Question: at which biaxial strain in the (001) plane does the density of HfSnPb2O6 (P4/m) reach 9.95 g/cm³, within 0.01 g/cm³? The answer is obtained from PBEsol calculations in GPAW 26.7.0. Calculations are available only at -2.25, -1.5, -0.75 and 0 %.

Starting at -1.5 %, the value obtained is 10.05 g/cm³. It is known that stretching a crystal usually lowers its density. As the value so far is too high, the search continued with 0 %. The result was 9.86 g/cm³. A straight line through the last two results puts the target near -0.71 %. At -0.75 %, the nearest setting available, the value is 9.96 g/cm³. This satisfies the tolerance for the target value 9.95 g/cm³, and the search ends after three runs.

The table below gives every run in chronological order.

```
strain (%)	density (g/cm³)
-1.5	10.05
0	9.86
-0.75	9.96
```